**Matching a wanted defect formation energy within rhenium vacancies**

Out of 10 rhenium vacancies, which has a defect formation energy of 5.844 eV, within 0.200 eV? I computed candidates one after another with PBEsol in VASP 6.6.1.

Previous calculations provide the outward shift of the neighbours for each candidate, listed below.

| candidate | crystal structure | defect | mean outward shift of neighbours (Å) |
|---|---|---|---|
| Re3WB8 | Imm2 | Re vacancy (site 2 of 2), cell of 23 atoms | 0.00 |
| Re3As2S3 | P-62m | Re vacancy, cell of 23 atoms | 0.02 |
| ReSeS | F-43m | Re vacancy, cell of 23 atoms | -0.03 |
| Re | hcp | Re vacancy, cell of 35 atoms | -0.02 |
| ReMoTe2S2 | Imm2 | Re vacancy, cell of 23 atoms | -0.12 |
| ReWO6 | P4/mmm | Re vacancy, cell of 31 atoms | 0.06 |
| ReB2 | P6_3/mmc | Re vacancy, cell of 23 atoms | -0.02 |
| VReB4 | P-6m2 | Re vacancy, cell of 23 atoms | 0.02 |
| NbReSi | P-62m | Re vacancy, cell of 26 atoms | -0.18 |
| AlRe2 | I4/mmm | Re vacancy, cell of 26 atoms | -0.03 |

Earlier results for rhenium vacancies show that a larger outward shift of the neighbours mostly goes with a higher defect formation energy, which guides the choice here.

First up: the Re vacancy in AlRe2, giving 2.746 eV. As the value fell short of the target, the Re vacancy in VReB4, whose outward shift of the neighbours is larger at 0.02 Å, was calculated next and gave 6.696 eV. Too high. A smaller outward shift of the neighbours should help, so the Re vacancy in Re3WB8 (0.00 Å) comes next and yields 5.815 eV. That is the one, so no further candidates need to be checked.